Search over biaxial strain in the (0001) plane for a chosen density in NbW2MoSe8 (P-6m2)

Runs with PBE+D3(BJ) in GPAW 26.7.0 are used to locate the biaxial strain in the (0001) plane at which the density of NbW2MoSe8 (P-6m2) equals 8.583 g/cm³, within 0.030 g/cm³. Available settings for the runs: -4.5, -3, -1.5 and 0 %. No other values can be run.

At 0 % the first run gives 8.200 g/cm³. Value too low at this point. Because stretching a crystal usually lowers its density, the correction points toward -1.5 %. Run at -1.5 %: 8.400 g/cm³. The last two runs, joined by a straight line, put the target near -2.9 %. At -3 %, the nearest setting, the result is 8.604 g/cm³. That meets the target 8.583 g/cm³ within tolerance. Search stopped after three runs.